Our goal here: an effective hole mass of 1.367 mₑ for YAl2InN4 (P-42m), within 0.004 mₑ, by choosing the right biaxial strain in the (110) plane. All runs are done with PBEsol in VASP 6.6.1. Structure relaxation was done beforehand, using PBE. The available settings are 0, +0.5, +1 and +1.5 %. Nothing in between can be computed.

The first setting is 0 %, which gives 1.348 mₑ.

The first run used the setting at one end of the range, and its result was too low. That leaves only the settings on one side, so the next run uses +0.5 %, which gives 1.367 mₑ.

That is close enough to 1.367 mₑ, and the search ends after two runs.